Picking from phosphorus-doped crystals by maximum gap near the Fermi level

Which of these 8 phosphorus-doped crystals reaches a maximum gap near the Fermi level of 0.21 eV within 0.02 eV? Running them in turn with r2SCAN+rVV10 in VASP 6.6.1. Known from earlier runs: the change in volume per atom of each candidate. See the table.

```
candidate  crystal structure                     defect  change in volume (%)
WSeS                   P-6m2  P-doped, cell of 24 atoms                 -0.63
CeO2                fluorite  P-doped, cell of 24 atoms                  5.24
Si4SnC5                   Cm  P-doped, cell of 30 atoms                  3.52
GeBiSbTe4                R3m  P-doped, cell of 28 atoms                 -2.99
Ge2Bi2Te5              P-3m1  P-doped, cell of 36 atoms                 -2.31
W4TeSe7                 P3m1  P-doped, cell of 36 atoms                 -0.60
C                     I4/mmm  P-doped, cell of 32 atoms                  4.13
PbSb2Te4                R-3m  P-doped, cell of 28 atoms                 -2.94
```

For phosphorus-doped crystals, a larger change in volume per atom mostly goes with a larger maximum gap near the Fermi level. That is from earlier results. We use it to pick the next candidate.

Run 1 is P-doped CeO2. Its maximum gap near the Fermi level comes out at 0.96 eV.

The value is too high. With a smaller change in volume per atom of -0.60 %, P-doped W4TeSe7 is next and gives 0.20 eV.

This crystal is the one we wanted. Search done after two runs.